### Setting the minimum optical phonon frequency of Ru (hcp) by varying the biaxial strain in the (0001) plane

Which biaxial strain in the (0001) plane gives Ru (hcp) a minimum optical phonon frequency of 151 cm⁻¹, within 2 cm⁻¹? We address this with EAM calculations in LAMMPS. Calculations are available only at -1, 0, +1 and +2 %.

The initial setting is 0 %. It yields 159 cm⁻¹. The result lies above the target. A second run at +2 % is needed to find the direction. It yields 193 cm⁻¹. The change moved away from the target. The next run is on the opposite side, at −1 %. This yields 150 cm⁻¹. This agrees with the target within the tolerance, and the search ends. An interpolation between the runs places exactly 151 cm⁻¹ near −0.89 %.

The following table records each run in the sequence in which it was carried out.

```
strain (%)	min. optical phonon at Γ (cm⁻¹)
0	159
2	193
-1	150
```